The task: find one of 9 crystals that contain caesium whose effective electron mass is 0.075 mₑ, within 0.009 mₑ. We calculate candidates one by one with LDA in SIESTA.

The table below shows the minimum direct gap for each candidate, taken from earlier calculations.

| candidate | minimum direct gap (eV) |
|---|---|
| CsNa2As (Heusler) | 0.65 |
| Cs3TaNb2O9 (P4mm) | 2.47 |
| CsNa2P (Heusler) | 1.04 |
| Cs2CdPbI6 (Fm-3m) | 1.51 |
| Cs2AgBiBr6 (Fm-3m) | 2.20 |
| Cs2Zn3TeN2 (P6/mmm) | 0.80 |
| CsCdF3 (cubic perovskite) | 4.51 |
| CsNa2Sb (Heusler) | 0.87 |
| Cs2PdC2 (P-3m1) | 1.78 |

We draw on earlier results for crystals that contain caesium. In these, a larger minimum direct gap mostly means a larger effective electron mass. That steers the choice.

First we calculate Cs2Zn3TeN2. We get 0.219 mₑ.

We need a lower value, so we move to a smaller minimum direct gap. CsNa2As has 0.65 eV and gives 0.075 mₑ.

So this crystal is the one we want. The search ends.